# A screen of crystals that contain indium by minimum optical phonon frequency

The target is a minimum optical phonon frequency of 53 cm⁻¹, within 2 cm⁻¹. There are 10 crystals that contain indium to choose from. Candidates are calculated one by one, using PET-OMat-S in UPET. Each candidate's bulk modulus comes from an earlier calculation. The table gathers these values.

| candidate | structure | bulk modulus (GPa) |
|---|---|---|
| La2Ga5In5Co | I-4m2 | 42.5 |
| InAgAu | half-Heusler | 61.8 |
| InAu2SnSb | P3m1 | 59.0 |
| Ga3InN4 | P3m1 | 146.8 |
| In2NiCu2Ag3 | Amm2 | 96.7 |
| AlIn4Sb4As | Imm2 | 40.9 |
| Al2In2CoAu | R-3m | 71.0 |
| In2Pd2Bi | P3m1 | 76.5 |
| GaIn2As2P5 | R3m | 53.9 |
| In3SbP2 | I-4m2 | 48.4 |

Earlier results for crystals that contain indium show a trend. Those with a higher bulk modulus mostly have a higher minimum optical phonon frequency. This guides the choice.

In3SbP2 is calculated first. The result is 45 cm⁻¹.

Too low. The next candidate needs a higher bulk modulus. That is InAu2SnSb, at 59.0 GPa. Its result is 42 cm⁻¹.

InAu2SnSb shows the limits of the guide. Its result is further from the target. The bulk modulus does not explain everything. The search goes on. To raise the result, In2Pd2Bi is chosen, whose bulk modulus is higher (76.5 GPa). Its value is 35 cm⁻¹.

The result for In2Pd2Bi moved away from the target. This goes against the rule of thumb. So the bulk modulus is not all that counts. The search goes on. Since the result is too low, the next candidate should have a higher bulk modulus. We choose In2NiCu2Ag3, with 96.7 GPa, and obtain 52 cm⁻¹.

This is the crystal we were looking for.